Selection of a crystal with a prescribed Young's modulus from crystals of four elements

The question considered is which of 10 crystals of four elements reaches a Young's modulus of 96.0 GPa, with a tolerance of 10.0 GPa. The Young's modulus is computed candidate by candidate, with PET-OMAD-S in UPET 0.3.1. Each candidate's volume per atom has already been calculated. The values are given in the table below.

```
candidate,structure,volume per atom (Å³)
AlInB4Sb6,Cm,21.9
InCuAu2Sn,P3m1,19.4
Ti3Nb3Al2C4,P3m1,12.8
Cs3Rb2I3Br2,I4/mmm,49.3
Mg4Te2SeS,Amm2,28.5
LuYV2O8,I-4m2,13.0
Zr2HfTiN4,Imma,11.1
CsRbAg4I6,Amm2,38.1
MgHg2SeS2,P3m1,25.5
SrLaCu4Si4,Cmmm,16.6
```

For crystals of four elements, earlier results indicate that volume per atom and Young's modulus mostly move in opposite directions. Candidates with a larger volume per atom are therefore expected to have a lower Young's modulus.

For SrLaCu4Si4, the first crystal calculated, the Young's modulus is 154.8 GPa.

As the result exceeds the target, the next candidate should have a larger volume per atom. MgHg2SeS2, with 25.5 Å³, yields 37.8 GPa.

The straight line through the two most recent results reaches the target at a volume per atom of about 21.1 Å³. AlInB4Sb6, whose volume per atom of 21.9 Å³ is nearest, yields 97.9 GPa.

The result is close enough to 96.0 GPa, so this is the crystal that was looked for. The search took three runs.